Which of the crystals that contain molybdenum has the wanted Young's modulus

Among 13 crystals that contain molybdenum, we looked for one with a Young's modulus of 116 GPa, within 10 GPa. The Young's modulus was calculated with PET-OMat-S in UPET 0.3.1, candidate by candidate. We started from earlier results. The table gives the mean nearest-neighbour distance for each candidate.

```
candidate,structure,mean nearest-neighbour distance (Å)
Nb2Mo2Se3S3,Pm,2.477
AlMo3,Cu3Au type,2.797
TaMoC2,P-3m1,2.233
Nb3MoN4,Pmm2,2.212
TaMo3N4,R-3m,2.174
Ta2Nb2MoC5,Imm2,2.207
K2OsMoO6,P4/mmm,2.117
Ti2NbMoSi8,C222,2.526
Zr2Ru3MoSi3,Amm2,2.536
WMoAs2P2,Cm,2.378
CoAgMo6,Pm-3,2.497
HfMoCN,P3m1,2.195
MoSi,CsCl type,2.637
```

Earlier results for crystals that contain molybdenum showed a pattern. Those with a larger mean nearest-neighbour distance mostly had a lower Young's modulus. This guided the choice.

We started with CoAgMo6. It gave 172 GPa. Above the target. A crystal with a larger mean nearest-neighbour distance was needed. We took MoSi (2.637 Å), which gave 164 GPa. This was too high. We picked AlMo3, with a larger mean nearest-neighbour distance of 2.797 Å. The result was 126 GPa. This was the crystal we were looking for. The search stopped.